Our aim is a surface energy of 0.709 J/m² for LiMg (CsCl type), within 0.004 J/m², by choosing the thickness of a film with (110) faces. We find the right setting through PBEsol calculations done with VASP. Keep in mind that runs are possible at 4.8, 9.7, 14.5 and 19.4 Å and at no other settings.

The first run, at 19.4 Å, gives 0.741 J/m². Too high at the first, end-of-range setting. That leaves settings on one side only. The next, 9.7 Å, gives 0.708 J/m². This value is close enough to the target, so the search is finished.